**TaMo7 (C2/m): adjusting pressure to reach a set volume per atom**

This search aimed to find the pressure that brings the volume per atom of TaMo7 (C2/m) to 15.52 Å³, within 0.08 Å³. All runs used PBE in SIESTA 5.4.2. Only the settings 0, 4, 8 and 16 GPa were available for the runs.

A first run was made at 8 GPa and gave 15.66 Å³.

Because pressure lowers the volume per atom and the last result was too high, the next setting followed directly: 16 GPa. Its run gave 15.26 Å³.

We found no setting that hit 15.52 Å³ within the tolerance. The neighbouring settings 8 GPa and 16 GPa fell on either side of it, and the closer result came from 8 GPa, at 15.66 Å³. A straight line through both results crossed the target near 10.8 GPa.